**Control of volume per atom in CdTe (zinc blende) by biaxial strain in the (111) plane**

The aim is to find the biaxial strain in the (111) plane at which CdTe (zinc blende) has a volume per atom of 36.740 Å³, within 0.070 Å³. The volume per atom is calculated with PBE in VASP 6.6.1. The available settings are limited to -1, 0, +1 and +2 %.

We start at -1 %, which gives 35.808 Å³.

The value so far is too low. Since stretching a crystal usually gives it more volume, the next setting is +1 %, which gives 36.704 Å³.

With this result inside the tolerance, the search is complete after two runs.